I wanted the biaxial strain in its plane at which HfSeS (single layer) has a film height of 3.341 Å, to within 0.006 Å. To find it, I ran PBEsol in VASP. Runs are possible at -1, 0, +1 and +2 % and at no other settings.

I started at 0 %, which gives 3.303 Å. The result is too low. I made a second run at +1 % to find the direction, and it gives 3.263 Å. By a straight line through the two latest results the target lies at about -1.0 %. At -1 %, the closest available, I get 3.343 Å. This lies within the tolerance, which ends the search after three runs.

Here are all the runs described above, in the order I made them.

| strain (%) | height (Å) |
|---|---|
| 0 | 3.303 |
| 1 | 3.263 |
| -1 | 3.343 |